**The Young's modulus of crystals that contain arsenic: a search for a target value**

The task is to find, among 10 crystals that contain arsenic, a crystal with a Young's modulus of 90 GPa, give or take 1 GPa. Calculations with GFN1-xTB, carried out in tblite, are made for one candidate after another. The volume per atom of every candidate is already known from earlier calculations, as the following table shows.

```
candidate,volume per atom (Å³)
AlGa6As5P2 (Cm),23.23
Al5GaAs3P3 (Pmm2),21.66
Al6AsP5 (P-4m2),21.47
AlGa3In2As3P3 (P1),23.47
Al2Ga3As4P (Cm),22.75
Al4AsP3 (P-4m2),21.45
Ga5InAs3P3 (P3m1),23.47
Al7As5P2 (R3m),21.54
In4AsP2N (P-42m),24.28
Al3Ga3As4P2 (Cm),22.41
```

Among crystals that contain arsenic, a larger volume per atom has mostly gone together with a lower Young's modulus in earlier results, and the search uses this to decide which candidate to try.

Our first calculation is for AlGa3In2As3P3, and it returns a Young's modulus of 76 GPa.

Because the last value is too low, the next candidate should have a smaller volume per atom. Al3Ga3As4P2, at 22.41 Å³, is chosen and yields 83 GPa.

That result is too low, so a crystal with a smaller volume per atom comes next: Al5GaAs3P3, whose volume per atom is 21.66 Å³. It gives 86 GPa.

Being below the target, the result points toward a smaller volume per atom, so we calculate Al4AsP3 (21.45 Å³) and find 90 GPa.

Because this result meets the target of 90 GPa within the tolerance, this crystal is the one the search was after.